Finding the share of Fe replaced by Mn that gives Fe4Ni7Pt5 (Cmm2) a chosen density

We seek the share of Fe replaced by Mn at which Fe4Ni7Pt5 (Cmm2) has a density of 13.58 g/cm³, to within 0.01 g/cm³, and we use PBEsol in the unnamed plane-wave code to find it. The calculations cover only the settings 0, 25, 50, 75 and 100 %.

The first run, at 25 %, gives 13.53 g/cm³. Too low a value and only one run leave the direction open. A second calculation at 0 % returns 13.58 g/cm³. This meets the target 13.58 g/cm³ within the tolerance and ends the search after two runs.